We seek the biaxial strain in its plane at which PtSnSe2S2 (single layer) has a film height of 2.83 Å. A deviation of 0.01 Å is accepted. The film height is calculated with PET-MAD-S 1.6, using UPET. The choice of setting is limited. A run can be made at -1.2, 0, +1.2 and +2.4 % only.

We begin at -1.2 %. The result is 2.95 Å. The value from the first run is too high. That run used the outermost setting, so nothing lies further in that direction. We therefore turn to 0 %, and obtain 2.91 Å. A straight line through the two latest results suggests about +2.4 %. Since +2.4 % is the nearest setting, we run there. It gives 2.83 Å. The result is close enough to 2.83 Å. The search is complete after three runs.